Using rigid-ion Morse in LAMMPS, we look for the biaxial strain in the (0001) plane that brings the volume per atom of MgZnO2 (P3m1) to 11.79 Å³, within 0.01 Å³. We restrict the search to -2.25, -1.5, -0.75 and 0 %, since these are the only settings at which a run is possible.

We start with -1.5 % and obtain 11.72 Å³. The last value is too low, and stretching a crystal usually gives it more volume. So we step to -0.75 %, where the calculation returns 11.79 Å³. This is within the tolerance, so the search stops here.